### Target band gap for Na2S (antifluorite): a search over the biaxial strain in the plane normal to [111]

The aim here is to find the biaxial strain in the plane normal to [111] that gives Na2S (antifluorite) a band gap of 2.33 eV within 0.01 eV. All calculations were done with PBE in the unnamed plane-wave code. Only -2.5, -2.08, -0.83, -0.42, 0, +0.42, +0.83, +1.25, +1.67, +2.08 and +2.5 % can be used as settings.

I started at +2.5 %, which gives 2.27 eV. The value from the first run, taken at an end of the range, was too low. The settings left to try all lie on the same side of it. Of these, +1.25 % is next, with a result of 2.36 eV.

A linear estimate from the last two points gives about +1.67 %, so I chose the nearest available setting, +1.67 %. This yields 2.33 eV. The value is within the tolerance, so the search was complete after three runs.